To find the pressure at which Ba2ZrTiO6 (Pmm2) attains a density of 6.172 g/cm³, within 0.010 g/cm³, we performed a series of PET-OMat-S+D3(BJ) calculations with UPET 0.3.1. Since runs are possible only at 0, 2, 4 and 6 GPa, the answer is restricted to these values.

Starting at 0 GPa, we obtain 6.014 g/cm³.
It is known that pressure raises the density. As the current result was too low, this pointed to 2 GPa as the next setting, and the run there gave 6.098 g/cm³.
The straight line defined by the last two results crosses the target at approximately 3.8 GPa, so the next run was made at 4 GPa, the nearest available setting. It yields 6.178 g/cm³.
This is close enough to the target of 6.172 g/cm³ to fall within the tolerance, which ended the search.